To find the biaxial strain in the (001) plane at which TiCu (P4/nmm) has a Fermi velocity of 3.753 ×10⁵ m/s (within 0.008 ×10⁵ m/s), I ran a series of PBEsol calculations in GPAW. Calculations can only be run at the following settings: 0, +0.75, +1.5 and +2.25 %.

At 0 %, the calculation gives 3.908 ×10⁵ m/s. Since the starting point was an extreme setting and the result was too high, the search can only move in one direction. The next candidate is +0.75 %, and it yields 3.847 ×10⁵ m/s. Drawing a straight line through the two most recent points puts the target near +1.91 %, so the next run is at +2.25 %, the closest setting available, and it yields 3.748 ×10⁵ m/s. That is close enough to the target of 3.753 ×10⁵ m/s, and the search concludes after three runs.

The table that follows lists each of the runs described above, in the order in which they were carried out.

| strain (%) | mean Fermi velocity (×10⁵ m/s) |
|---|---|
| 0 | 3.908 |
| 0.75 | 3.847 |
| 2.25 | 3.748 |